We now ask at which pressure the lattice parameter a of As2H2C9S2Cl2 (P-1) reaches 6.80 Å, to within 0.02 Å, and we answer this with calculations using rVV10 in VASP 6.6.1. In answering this, we are restricted to the settings at which a run can be made, namely 0, 0.5, 1 and 2 GPa.

The first run, at 0 GPa, gives 7.11 Å.

To correct a value that is too high, we use the fact that pressure usually shortens the lattice parameters. It points to 1 GPa as the next setting, for which we find 6.92 Å.

Fitting a straight line to the last two points, we expect the target at about 1.63 GPa, so the next run is at 2 GPa, the nearest available setting. It yields 6.80 Å.

The result therefore lies close enough to the target of 6.80 Å, and we stop after three runs.